At which shear strain between [001] and [110] does the extinction coefficient at 589 nm of TiS2 (Fd-3m) come to 2.291, within 0.005? This was determined from r2SCAN calculations in VASP 6.6.1. Only the settings 0, +1.12, +2.25 and +3.38 % are accessible in the present set of runs.

Our initial setting of 0 % gives 2.384. +2.25 % was tried next, because the first run, made at the end of the range of settings, gave a value that was too high and left candidates on one side only. It gave 2.343. Moving further in the same direction, to +3.38 %, yields 2.293. Since this result is within the tolerance, no further runs were needed. In total, the search took three runs.